The task is to set the share of C replaced by H so that the lattice parameter a of TaNb3C4 (C2/m) is 10.356 Å, give or take 0.010 Å. We use PBEsol calculations in VASP. Only the following settings are possible for the runs: 0, 6.25, 12.5 and 25 %.

We begin with a run at 0 %. It gives 10.429 Å.

The search started at one end of the range, and the result was too high. That leaves only the settings on one side. I chose 6.25 % for the next run. The result was 10.417 Å.

We moved in the right direction but did not reach the target. So we continue to 25 %. The result is 10.336 Å.

One of the runs at 6.25 % and 25 % is too high and one is too low. So we choose 12.5 %, between them. The result is 10.385 Å.

12.5 % and 25 % are neighbouring settings. Their results enclose the target of 10.356 Å. Still, both miss the tolerance. The nearer result is for 25 %, at 10.336 Å. A straight line between them meets the target at about 19.9 %.